We look for the strain along [100] under uniaxial stress that brings the volume per atom of AlGaIn4P6 (Cm) to 24.735 Å³, within 0.020 Å³, using PBE calculations in CP2K 2026.2. Only the settings -1.5, 0, +1.5 and +3 % are available for runs.

The first run, at +3 %, gives 24.865 Å³.

The result so far is too high. As stretching a crystal usually gives it more volume, the search moves to 0 %, which yields 24.599 Å³.

Drawing a straight line through the last two results puts the target near +1.5 %. The run at +1.5 %, the nearest setting, gives 24.730 Å³.

The result is close enough to 24.735 Å³, and the search is complete after three runs.

All runs described above, in the order they were made:

| strain (%) | volume per atom (Å³) |
|---|---|
| 3 | 24.865 |
| 0 | 24.599 |
| 1.5 | 24.730 |